Strain along [110] under uniaxial stress needed to reach a target uniaxial stress in LaAlO3 (cubic perovskite)

The task is to find the strain along [110] under uniaxial stress at which LaAlO3 (cubic perovskite) has a uniaxial stress of -11.08 GPa, to within 1.00 GPa. The calculations use PET-OMAD-S in UPET. Keep in mind that runs exist only for -3, -1.5, +1.5 and +3 %, so the answer must be one of these settings.

A first calculation at +3 % yields 8.76 GPa. The value so far is too high. Since more stretching needs more tensile stress, the next setting to try is +1.5 %, which gives 5.11 GPa.

The direction was right but the step too short. A run further on, at -1.5 %, gives -5.45 GPa. A linear estimate from the last two results puts the target near -3.1 %. We run the closest available setting, -3 %, and obtain -11.35 GPa. This is close enough to -11.08 GPa to stop, after four runs in total.